### Following the lattice parameter a of CdTe (zinc blende) as the share of Cd replaced by Zn changes, up to the target value

Here the task is to find which share of Cd replaced by Zn gives CdTe (zinc blende) a lattice parameter a of 6.3256 Å, within 0.0200 Å, and PET-MAD-S 1.6 calculations in UPET do the work. What we have to work with is a fixed set of settings, namely 0, 25, 50, 75 and 100 %.

Beginning at 25 %, the result is 6.4411 Å. That is too high, and from a single run we can't tell which way to move, so the second run goes at 50 %. It gives 6.3307 Å. That result is within the tolerance, and the search ends.